The question is at which strain along [1-100] under uniaxial stress the transverse strain of La2SeCl2F2 (R-3m) reaches 0.86 %, within 0.09 %. Calculations with HSE06+D3(BJ) in the unnamed plane-wave code answer it. Runs can be carried out at -2.4, -1.2, +1.2 and +2.4 % and at no other settings.

A first calculation at +2.4 % yields −0.87 %. At this point the value is too low. The relevant fact is that a crystal that is stretched in one direction usually shrinks across it. This points to −1.2 % as the next setting. The run gives 0.45 %. A straight line through the last two runs reaches the target at about −2.3 %. The nearest available setting is −2.4 %. It gives 0.90 %. This is within the tolerance of the target. The search stops here.